I have 13 crystals of space group P-3m1 to choose from and want one with a Fermi velocity of 10.3 ×10⁵ m/s, within 0.3 ×10⁵ m/s. The Fermi velocity is calculated with PBEsol in the unnamed plane-wave code, candidate by candidate.

For each candidate, the mean nearest-neighbour distance is known from earlier calculations and is given here.

| candidate | mean nearest-neighbour distance (Å) |
|---|---|
| CoAuSn2 | 2.60 |
| Hf2PC | 2.39 |
| LiTiSe2 | 2.59 |
| CrMoN2 | 2.05 |
| CoCuSn2 | 2.55 |
| ZrMoN2 | 2.21 |
| HfNbC2 | 2.29 |
| TiNbC2 | 2.22 |
| AgPdSn2 | 2.74 |
| InAg2Au | 2.87 |
| CuAgSb2 | 2.70 |
| In2CuAg | 2.66 |
| Nb2W | 2.79 |

Within crystals of space group P-3m1, the earlier data show that a larger mean nearest-neighbour distance usually means a higher Fermi velocity. This guides which crystal I look at next.

First I calculate CuAgSb2, which gives 7.7 ×10⁵ m/s. The value falls short of the target, so I move to Nb2W, whose mean nearest-neighbour distance of 2.79 Å is larger. The calculation gives 5.0 ×10⁵ m/s. The result for Nb2W moved away from the target, against the rule of thumb, so the mean nearest-neighbour distance is not all that counts. I carry on with the search. To bring the value up, I go to a crystal with a larger mean nearest-neighbour distance: InAg2Au (2.87 Å). It gives 10.4 ×10⁵ m/s. This is the crystal I was looking for, so the search ends here.